Biaxial strain in the (001) plane as a control on the maximum atomic spin moment of TiMoTe4 (P4/mmm)

Using PBEsol in VASP, we look for the biaxial strain in the (001) plane that brings the maximum atomic spin moment of TiMoTe4 (P4/mmm) to 1.279 μB, within 0.010 μB. The answer has to come from a fixed set of settings, because runs are possible only at -1.5, -0.75, 0, +0.75 and +1.5 %.

We start with +0.75 % and obtain 1.311 μB.

Too high. With only one run we lack a direction, so we calculate at 0 % and find 1.280 μB.

We are now within the tolerance, so no further run is needed. The search takes two runs in total.